## Searching films that contain tungsten for a target surface energy

Among 8 films that contain tungsten, one with a surface energy within 0.08 J/m² of 1.80 J/m² is sought. Calculations with PBEsol in VASP are run for one candidate at a time. From earlier calculations, the candidates have the following values of the mean nearest-neighbour distance.

```
candidate,crystal structure,film,mean nearest-neighbour distance (Å)
WSO(100),Cmmm,13.8 Å,2.08
WMo2Si6(001),C222,13.2 Å,2.51
W4Mo(100),C2/m,19.3 Å,2.65
AgW3(111),Cu3Au type,6.9 Å,2.73
Ti2TaWN2(110),P4mm,6.5 Å,2.04
TaW6(10-10),R-3,10.3 Å,2.65
W3Mo2(010),Fmmm,4.4 Å,2.57
TiW2(100),Fmmm,7.8 Å,2.59
```

Guided by earlier results for films that contain tungsten, the search assumes that a larger mean nearest-neighbour distance mostly means a higher surface energy.

A first calculation for TaW6(10-10) yields a surface energy of 3.74 J/m².

With the result too high, Ti2TaWN2(110) follows, having a smaller mean nearest-neighbour distance of 2.04 Å. It gives 1.84 J/m².

This is the crystal that was looked for, so the search ends here.